Target: a band gap of 3.031 eV, with a tolerance of 0.200 eV, from a pool of 10 crystals of three elements. We calculate candidates one by one with HSE06 in VASP. The crystal structures were relaxed beforehand with r2SCAN, a different method from the one used here.

Here is the mean atomic mass of every candidate, which we know beforehand.

```
candidate,mean atomic mass (u)
TiZnCl6 (R-3),40.74
Rb2GeF6 (Fm-3m),39.73
NaIO4 (I4_1/a),35.65
Hf3WO8 (P-4m2),70.61
HfP2S6 (Fdd2),48.09
ScInN2 (P-4m2),46.95
In2BP3 (P3m1),55.56
TaTlPt (half-Heusler),193.47
HfGe5N8 (I-4),46.69
NbGaO4 (C2/m),37.77
```

In earlier results for crystals of three elements, the band gap was mostly smaller where the mean atomic mass was higher. This tells us which candidate to try next.

For Hf3WO8, the first candidate, the band gap is 0.000 eV. That is too low, so the next pick has a lower mean atomic mass: NaIO4, at 35.65 u. It gives 3.851 eV. A linear estimate through the last two points suggests a mean atomic mass near 43.09 u. TiZnCl6, with 40.74 u, is the nearest candidate left, and it gives 2.915 eV. That matches the target 3.031 eV within the tolerance, so this is the crystal we wanted.